The aim is to find, among 14 crystals of three elements, one with a Debye temperature of 178 K (tolerance 20 K). Each candidate is calculated in turn with PET-OMat-S in UPET 0.3.1.

Known beforehand for each candidate is its mean atomic mass:

```
candidate  structure  mean atomic mass (u)
Mg5HgS6         P3m1                 42.87
NbCoMo          Ima2                 82.60
Lu2Fe3Si5       Ibam                 65.79
Ru3OsSb8        C2/m                122.29
Ni7IrSi8          Cm                 51.73
GaAlSb2          R3m                 85.06
Hg5Te4Se         R3m                159.23
TiNb3N2         Imm2                 59.10
Al6Sb5P           Pm                 66.81
GaAlAs2        P-4m2                 61.64
GaAgTe2        I-42d                108.20
Zn5HgS6         P3m1                 59.99
NdAlO3          R-3c                 43.84
TiAl4Ni         Amm2                 35.75
```

For crystals of three elements, previous results show a trend: higher mean atomic mass, mostly lower Debye temperature. The choice of candidates follows it.

The calculated Debye temperature of GaAlSb2, the first candidate, is 264 K. The result is too high. GaAgTe2, whose mean atomic mass is 108.20 u and so higher, gives 176 K. This crystal meets the target within the tolerance. Total: two runs.